## Product of resistivity and mean free path of TiC (rock salt) versus biaxial strain in the (001) plane: search for a target value

The aim is to find the biaxial strain in the (001) plane at which the product of resistivity and mean free path of TiC (rock salt) reaches 23.854 ×10⁻¹⁶ Ω m², within 0.040 ×10⁻¹⁶ Ω m². Calculations with PBEsol in the unnamed code are used. Calculations are available only at -1.6, -0.8, 0, +0.8 and +1.6 %.

At 0 %, the first run yields 23.129 ×10⁻¹⁶ Ω m². The value is too low. With a single run the direction is unclear, so a second run is made at +0.8 %. It gives 23.541 ×10⁻¹⁶ Ω m².

A straight line through the two latest results meets the target near +1.41 %, so +1.6 % is run next. It gives 23.852 ×10⁻¹⁶ Ω m². This satisfies the target within tolerance, and the search ends.

All runs so far, in chronological order:

```
strain (%)  resistivity × mean free path (×10⁻¹⁶ Ω m²)
0                                               23.129
0.8                                             23.541
1.6                                             23.852
```